Target: transverse speed of sound equal to 4.20 km/s within 0.10 km/s, among 12 crystals of space group C2. Method PET-MAD-S 1.6, code UPET, one candidate per run.

Earlier calculations give the following volumes per atom for the candidates:

```
candidate       volume per atom (Å³)
Cd4Hg2Te4SeS                   32.56
Mg2ZnCd2HgTe6                  33.51
Hf3Ge3N8                       12.40
Si5Sn7                         28.37
Ga4As3F3                       18.74
Sc6GaInN8                      11.27
Cd2Pb2Sb3P                     33.78
Nb2VCN2                        10.40
Cu3AgHg2Sn2Te8                 31.29
Nb4AsN3                        12.67
ZrTaSi2Ge2                     16.15
GaIn3Cd2S8                     25.27
```

In crystals of space group C2, the volume per atom and transverse speed of sound have mostly moved in opposite directions in earlier results: a larger volume per atom, a lower transverse speed of sound. That is used to pick the next candidate. Starting with ZrTaSi2Ge2, the transverse speed of sound comes out as 3.45 km/s. The result is too low. Sc6GaInN8, whose volume per atom is 11.27 Å³ and so smaller, gives 5.04 km/s. From a straight-line estimate the target should lie at a volume per atom of about 13.85 Å³. Next is Nb4AsN3 (12.67 Å³), giving 4.17 km/s. That is close enough to 4.20 km/s to be within the tolerance, so this crystal is the one sought.